The question was at which biaxial strain in the (0001) plane the mean nearest-neighbour distance of Mg2TiGeO6 (R3) reached 1.9372 Å, within 0.0020 Å. We answered it with PBEsol calculations in VASP. Runs were possible only at 0, +1.2, +2.4 and +3.6 %.

At +2.4 %, the first run gave 1.9261 Å. The current value was too low. The next step followed from the fact that stretching a crystal usually moves its atoms apart. We chose +3.6 %. It gave 1.9385 Å. This lay within the tolerance of the target, so we stopped. By interpolation, exactly 1.9372 Å corresponded to about +3.47 %.